I looked among 13 films with (001) faces that contain lead for a density of states near the Fermi level of 0.802 states/eV per atom, within 0.020 states/eV per atom. The density of states near the Fermi level was calculated for one candidate after another, with PBEsol in VASP 6.6.1. Values of the mean nearest-neighbour distance from earlier calculations are available for all candidates. They are listed here.

| candidate | crystal structure | film | mean nearest-neighbour distance (Å) |
|---|---|---|---|
| ScPb2Se3(001) | – | 8 Å, Pb at the surface | 2.7833 |
| Zr3PbSb2(001) | – | 8 Å, Pb at the surface | 2.9061 |
| Pb(001) | – | 7 Å, Pb at the surface | 3.4541 |
| MgPb(001) | Pmma | 5.3 Å | 3.1673 |
| PbSb2(001) | – | 7 Å, Sb at the surface | 3.3618 |
| Hf3Pd3Si2Pb(001) | – | 11 Å, Pb at the surface | 2.5639 |
| Cu2Au2SnPb(001) | – | 13 Å, Pb at the surface | 2.7029 |
| PbBi2(001) | – | 7 Å, Bi at the surface | 3.4322 |
| PtPb4(001) | Ccce | 6.7 Å | 2.7239 |
| SnPb(001) | Pmma | 13.4 Å | 2.8909 |
| SrVPbO4(001) | – | 13 Å, Pb at the surface | 2.1051 |
| Ir3Ge2Pb(001) | – | 9 Å, Pb at the surface | 2.4949 |
| SrPbP(001) | – | 9 Å, Pb at the surface | 2.6855 |

I relied on a trend seen in earlier results for films with (001) faces that contain lead: where the mean nearest-neighbour distance is larger, the density of states near the Fermi level is mostly higher as well.

For the first candidate, SrVPbO4(001), the density of states near the Fermi level is 0.394 states/eV per atom. Too low, so I looked for a larger mean nearest-neighbour distance and took PbSb2(001) (3.3618 Å). The result is 0.718 states/eV per atom. The result lies below the target, so the next candidate was Pb(001), with a larger mean nearest-neighbour distance of 3.4541 Å. Its result is 0.808 states/eV per atom. This crystal is the one I was looking for.